### Finding a crystal of the desired elastic constant C44 among crystals of space group Fd-3m

Among 10 crystals of space group Fd-3m, one was sought whose elastic constant C44 came to 61.5 GPa, to within 7.0 GPa. The candidates were calculated one by one with PBE, using the unnamed plane-wave code. The table below lists the mean nearest-neighbour distance of the candidates, taken from earlier calculations.

```
candidate  mean nearest-neighbour distance (Å)
AgPO3                                     1.88
MnS2                                      2.34
Ge3N4                                     1.95
Hf3N4                                     2.12
Si3N4                                     1.82
Co                                        2.43
Ge2C                                      2.20
La2Si2O7                                  1.98
AgNbO3                                    2.13
Pd                                        2.73
```

Previous results had indicated that, among crystals of space group Fd-3m, a larger mean nearest-neighbour distance usually meant a lower elastic constant C44, and candidates were chosen with this in view.

For Ge2C, the first candidate, the elastic constant C44 was 28.7 GPa. As the value was below the target, Hf3N4 was calculated next, having a smaller mean nearest-neighbour distance, 2.12 Å. It gave 112.8 GPa. A straight line through the two most recent results met the target at a mean nearest-neighbour distance of about 2.17 Å. Since AgNbO3 came nearest with 2.13 Å, it was taken next and gave 58.4 GPa. This crystal matched the target, and the search was complete after three runs.